Which of 9 crystals of space group Cm that contain nitrogen has a minimum optical phonon frequency of 94.0 cm⁻¹, within 4.0 cm⁻¹, is determined by calculating the minimum optical phonon frequency for one candidate at a time with PET-OMat-S+D3(BJ) in UPET.

Values of bulk modulus from earlier calculations are available for all candidates. They are given below.

| candidate | bulk modulus (GPa) |
|---|---|
| LaSc5GaN7 | 172 |
| Al2Ga3InN6 | 173 |
| Sc5GaInN7 | 200 |
| SiGeSnN4 | 220 |
| AlGaB2N4 | 250 |
| SbPN2Cl4 | 9 |
| YSc2GaN4 | 176 |
| YSc3InN5 | 184 |
| B2PN | 184 |

A trend is known from earlier results for crystals of space group Cm that contain nitrogen: a higher bulk modulus mostly goes with a higher minimum optical phonon frequency. It is applied here to guide the choice.

For Al2Ga3InN6, the first candidate, a minimum optical phonon frequency of 103.3 cm⁻¹ is obtained.

As the last value lies above the target, LaSc5GaN7, with a lower bulk modulus of 172 GPa, follows. It yields 92.7 cm⁻¹.

This result is close enough to 94.0 cm⁻¹, and the crystal is taken as the one sought. In total, two runs were made.